## The density across crystals of space group Amm2 and how to hit a target

Using VASP with PBEsol, we calculate the density of 15 crystals of space group Amm2 one at a time until one comes within 0.300 g/cm³ of 7.242 g/cm³.

For guidance, the table below gives the known mean atomic mass of every candidate.

| candidate | mean atomic mass (u) |
|---|---|
| AlIn3AsP3 | 67 |
| Si7C | 26 |
| Co3PtSi4 | 61 |
| Zn2Cu4GeSnSe8 | 76 |
| Ba2ScNbO6 | 51 |
| CdSnSbCl | 97 |
| ZrTiGe2 | 71 |
| Co3NiSi3Ge | 49 |
| Fe6CoPd | 63 |
| Ni2Cu3Ag | 69 |
| MgCuO2 | 30 |
| Zr2HfSiO8 | 43 |
| InAg7Au2Sn2 | 125 |
| FeNi2W7 | 146 |
| Co2Ni3RuSi3 | 53 |

Earlier work on crystals of space group Amm2 suggests a helpful rule for them: where the mean atomic mass is higher, the density is mostly higher as well. This guides the choice.

1. The first candidate is MgCuO2, with a density of 4.647 g/cm³.
2. That is too low, so we turn to a crystal with a higher mean atomic mass: Co2Ni3RuSi3, whose mean atomic mass is 53 u. It gives 7.914 g/cm³.
3. The last two results, joined by a straight line, suggest a mean atomic mass of about 48 u. The closest remaining match is Co3NiSi3Ge, with 49 u, giving 7.155 g/cm³.

So this crystal is the one sought, found in three runs.